We search 9 crystals that contain silicon for a longitudinal speed of sound of 6.05 km/s, within 0.07 km/s, calculating one candidate at a time with LDA in VASP 6.6.1. For each candidate, the volume per atom is already known from previous calculations:

```
candidate  structure  volume per atom (Å³)
NiIrSi4       P4/mmm                  14.0
ZrMoSi2         Pmm2                  15.8
SiGeSnN4      P2_1/m                  12.8
TiSi2C3        I-4m2                  11.0
SiSn3C4        P-43m                  14.1
PdPt3Si4          Pm                  14.7
HfMoSi2         Pmm2                  15.5
FeCoRuSi       F-43m                  11.4
Si3Sn           R-3m                  22.8
```

Within crystals that contain silicon, earlier results link a larger volume per atom to a lower longitudinal speed of sound in most cases. This points the search to the next candidate. We begin with PdPt3Si4. Its longitudinal speed of sound comes out as 5.14 km/s. This is too low, so a crystal with a smaller volume per atom is next: SiGeSnN4, with 12.8 Å³. It gives 7.25 km/s. Based on a straight line through the last two values, the target lies at a volume per atom of approximately 13.9 Å³. The closest candidate not yet calculated is NiIrSi4, at 14.0 Å³, and its result is 6.02 km/s. Its value matches the target of 6.05 km/s within the tolerance, so this is the crystal the search looked for.